**Tuning the volume per atom of NiPtSi2 (Pmn2_1) by biaxial strain in the (100) plane**

I wanted to find the biaxial strain in the (100) plane at which NiPtSi2 (Pmn2_1) had a volume per atom of 13.73 Å³, to within 0.01 Å³, and ran MACE-MPA-0 calculations in MACE 0.3.16 to find it. Runs were possible at -1.6, -0.8, 0, +0.8 and +1.6 % and at no other settings.

The starting point was 0 %, and the run there gave 13.80 Å³.

With the result too high, I used the fact that stretching a crystal usually gives it more volume to pick the side of the next step. -0.8 % gave 13.73 Å³.

The result was within the tolerance, which ended the search after two runs.